Using VASP 6.6.1 with PBEsol, several runs were made to find the pressure at which Fe7NiPt8 (Cmmm) has a mean nearest-neighbour distance of 2.6165 Å, allowing a difference of 0.0030 Å. Calculations can only be carried out at the following settings: 0, 4, 8 and 16 GPa.

A first run is made at 0 GPa, and it gives 2.6462 Å. Because pressure usually brings the atoms closer together, and the value at this point is too high, it makes sense to move to 8 GPa. This run gave 2.6180 Å. Since this lies within the tolerance, no further runs are needed.